We have been determining, by calculation with PBEsol in VASP, which biaxial strain in the (11-20) plane gives Ti4AlInN2 (P-6m2) a mean nearest-neighbour distance of 2.283 Å to within 0.002 Å. Our runs are restricted to -2.4, -1.2, 0, +1.2 and +2.4 %, which means any answer must come from among these points.

The search opened with a run at 0 %, which gave 2.274 Å. The value obtained so far was too low, and since stretching a crystal usually moves its atoms apart, the search moved to +2.4 %, which gave 2.287 Å.

A straight line through the last two runs reaches the target at about +1.7 %. The nearest available setting is +1.2 %, and the run there gave 2.283 Å. Since this is within the tolerance, the search was complete.

The following table gathers the runs covered so far and keeps them in the order in which they were done.

```json
[
  {"strain (%)": 0, "mean nearest-neighbour distance (Å)": 2.274},
  {"strain (%)": 2.4, "mean nearest-neighbour distance (Å)": 2.287},
  {"strain (%)": 1.2, "mean nearest-neighbour distance (Å)": 2.283}
]
```